Volume per atom of HfTi2Pb3O9 (Cmmm) as a function of pressure

For HfTi2Pb3O9 (Cmmm), which pressure gives a volume per atom of 12.60 Å³? Within 0.03 Å³ is close enough. Calculations with PET-MAD-S 1.6 in UPET will tell. Calculations can be run at 0, 2, 4 and 8 GPa, and at no other setting.

To begin, we take 8 GPa. This yields 12.34 Å³. So far the value is too low. Since pressure lowers the volume per atom, the search moves to 4 GPa. The result is 12.60 Å³. This meets the target of 12.60 Å³. We stop here.